Selecting from crystals that contain zinc by band gap

Problem: which of the 11 crystals that contain zinc has a band gap of 4.7 eV, to within 0.1 eV? The band gap is calculated with HSE06@PBE in GPAW, one candidate at a time. Before these calculations, the structures were relaxed with PBEsol.

The table gives the known mean atomic mass of each candidate.

```
candidate   structure  mean atomic mass (u)
Zn2SnS3          P3m1                    58
Mg5ZnO6          Cmmm                    24
Zn5PbTe5Se       P3m1                   104
MgZnO2         Pmc2_1                    30
MgZnAs2O7          C2                    32
ZnCd6Te6S          Cm                   110
Zn5Se2S3           C2                    58
MgZnSn2O6          Pm                    42
ZnSiO3            R3c                    28
MgZn2CdTe4         Cm                    97
MgZn2S3        Pmn2_1                    42
```

Among crystals that contain zinc, a higher mean atomic mass has mostly gone with a smaller band gap in earlier results, and we use this to choose.

Candidate 1 is ZnCd6Te6S, with a band gap of 1.4 eV. Too low. We therefore take MgZnSn2O6, whose mean atomic mass is lower (42 u), and obtain 2.1 eV. Since the value falls short of the target, we choose a lower mean atomic mass: Mg5ZnO6 (24 u), which gives 4.7 eV. This is the crystal we were looking for, so the search ends here.